Which pressure gives CsBr (CsCl type) a density of 4.841 g/cm³, within 0.040 g/cm³? Runs with PBE+D3(BJ) in Quantum ESPRESSO 7.5 are carried out until this is settled. Runs are available at 0, 1, 2, 3 and 4 GPa and at no other settings.

At 2 GPa, the calculation yields 4.932 g/cm³. Because the current value is too high and pressure raises the density, the setting is moved accordingly. The run at 1 GPa gives 4.710 g/cm³. Although the target of 4.841 g/cm³ lies between the results for 1 GPa and 2 GPa, which are adjacent among the available settings, neither is close enough. Setting 2 GPa comes closest, with 4.932 g/cm³. Interpolating linearly, the target would be reached at about 1.6 GPa.